At what biaxial strain in the (0001) plane does WTeSe (P-3m1) reach a density of 9.521 g/cm³, to within 0.020 g/cm³? Calculations with SevenNet-0+D3(BJ) in SevenNet 0.13.0 can settle this. The choice is limited to -1, 0, +1 and +2 %, so any answer has to be one of those.

The first run, at 0 %, gives 9.628 g/cm³. At this point the result is too high. The physics helps here: stretching a crystal usually lowers its density. So +1 % is the sensible next step, and it returns 9.527 g/cm³. The result is within the tolerance around the target, which ends the search after two runs.